The biaxial strain in the (001) plane is sought at which the volume per atom of Ta3Nb2C5 (C2/m) comes to 11.053 Å³, to within 0.030 Å³. Runs use PBEsol with VASP. Calculations are available only at -1, 0, +1 and +2 %.

The first run, at 0 %, gives 10.983 Å³.

The value so far is too low. Since stretching a crystal usually gives it more volume, the next run uses +2 %, which gives 11.309 Å³.

The results at 0 % and +2 % enclose the target, so the search continues at +1 %, with 11.145 Å³.

The target of 11.053 Å³ lies between the results for 0 % and +1 %, which are neighbouring settings, but neither result is within the tolerance. The closest is 0 %, with 10.983 Å³. A straight line between the two results reaches the target at about +0.4 %.